Matching a target electron affinity within a set of films that contain chlorine

The task is to pick, from 12 films that contain chlorine, a crystal whose electron affinity is 3.532 eV, within 0.100 eV. The electron affinity is computed with PBE in Quantum ESPRESSO 7.5, one candidate after another. Here is the band gap for each candidate, taken from earlier calculations:

```
candidate         crystal structure                     film  band gap (eV)
SrCa2Cl2F4(110)                   –  10 Å, Cl at the surface            5.5
Cd2P3Cl(001)                   C2/c                   11.3 Å            0.2
KCl(110)                  rock salt                   11.3 Å            4.3
CsCl(110)                 rock salt                   12.5 Å            4.1
CsK3Cl4(11-20)                 R-3m                   11.6 Å            4.2
Ca2ClF3(010)                      –   8 Å, Cl at the surface            3.5
Sr2IBrCl2(11-20)                R3m                    4.8 Å            4.1
Mg2PCl(11-20)                  P3m1                    7.9 Å            1.5
CsAgCl2(001)                   Cmcm                    5.8 Å            2.8
Sr3H4Cl2(111)                     –  10 Å, Cl at the surface            2.1
CsTlICl(110)                   P4mm                   14.1 Å            3.0
Na2MnCl4(010)                  Pbam                   18.1 Å            2.1
```

To choose the next candidate, it helps that for films that contain chlorine a larger band gap has mostly gone with a smaller electron affinity in earlier results. The first candidate, CsTlICl(110), gives 1.995 eV. That is too low, so the next candidate should have a smaller band gap: Mg2PCl(11-20), with 1.5 eV. It gives 3.475 eV. That is within tolerance, so this crystal is the answer to the search.